Which of the crystals that contain silicon has the wanted formation energy

The question is which of 10 crystals that contain silicon has a formation energy of 0.3893 eV/atom, within 0.0400 eV/atom. The formation energy is calculated with PBEsol in GPAW, one candidate at a time.

The table below lists the volume per atom for each candidate, taken from earlier calculations.

```
candidate,structure,volume per atom (Å³)
PdPtIr2Si2Ge2,Pm,15.027
CdCu2SiSe4,I-4,22.103
InSi,rock salt,21.288
Cd2SiGeAs4,I-4,24.329
Si7Ge,R3,18.368
Ta6AlSiC4,P-6m2,12.883
SiPb2C,Cm,21.336
Pd3W3Si2Ge,P-6,14.447
HfV3Si4Ge4,C222,14.255
SnSiO4,Pnc2,9.797
```

Earlier results for crystals that contain silicon show that those with a larger volume per atom mostly have a higher formation energy, and this guides the choice of candidates.

1. The search opens with PdPtIr2Si2Ge2, for which the result is -0.5909 eV/atom.
2. As the result is too low, the search moves to a larger volume per atom and takes SiPb2C (21.336 Å³), which comes out at 0.5030 eV/atom.
3. A linear estimate through the previous two points places the target at a volume per atom near 20.680 Å³. Of the untried candidates, InSi with 21.288 Å³ lies closest and comes out at 0.3651 eV/atom.

This result lies within the tolerance, and the crystal is the one sought.